**Finding the biaxial strain in the plane normal to [001] at which WSi2 (I4/mmm) reached a chosen pressure**

This search looked for the biaxial strain in the plane normal to [001] that gave WSi2 (I4/mmm) a pressure of -2.1 GPa, within 1.0 GPa. The pressure was calculated with PBE, using the unnamed plane-wave code. We were able to run the calculations at -4.54, -4.47, -3.8, +0.51, +4.1 and +4.36 % and at no other settings.

I started at -3.8 %, which gave 14.5 GPa. At this point the value was too high. From physics, stretching a crystal lowers the pressure in it. Following this, +4.36 % was run next and gave -12.0 GPa.

From a straight line through the two most recent runs, the target lay at about +1.312 %. The next run was made at +0.51 %, the nearest available setting, and gave -1.7 GPa. The result was within the tolerance, and the search ended here after three runs.